# Determination of the biaxial strain in the (001) plane at which LiInO2 (I4_1/amd) reaches a target band gap

The question is at which biaxial strain in the (001) plane the band gap of LiInO2 (I4_1/amd) equals 1.943 eV, to within 0.005 eV. It is answered by LDA calculations carried out in SIESTA 5.4.2. Runs are available only at the following settings: 0, +1.2, +2.4 and +3.6 %.

The first run is made at 0 % and gives 2.042 eV. The first run used a setting at one end of the available range and gave a value above the target. Only settings on one side remain. The next run uses +2.4 % and gives 1.986 eV.

A straight line through the two most recent results crosses the target at approximately +4.2 %. Calculated at +3.6 %: 1.944 eV. The result agrees with the target of 1.943 eV within the tolerance. The search is complete after three runs.